# Search over the share of Sr replaced by Ca for a target formation energy of Sr6GeSnO2 (P4/mmm)

To locate the share of Sr replaced by Ca giving a formation energy of −1.630 eV/atom (within 0.007 eV/atom) for Sr6GeSnO2 (P4/mmm), a series of PBEsol calculations was run in the unnamed plane-wave code. The grid of settings comprised 0, 16.7, 66.7, 83.3 and 100 % only.

At 66.7 %, the initial calculation yielded −1.597 eV/atom. A second run was needed to determine the direction, because the value was too high. At 0 % it gave −1.525 eV/atom.

According to a linear estimate based on the last two runs, the target lay at about 97 %. The next run was therefore made at 100 %, giving −1.665 eV/atom. Because the target fell between the results for 66.7 % and 100 %, the search continued at 83.3 %, which lies between them. The result was −1.633 eV/atom. The value was within the tolerance, and the search was complete after four runs.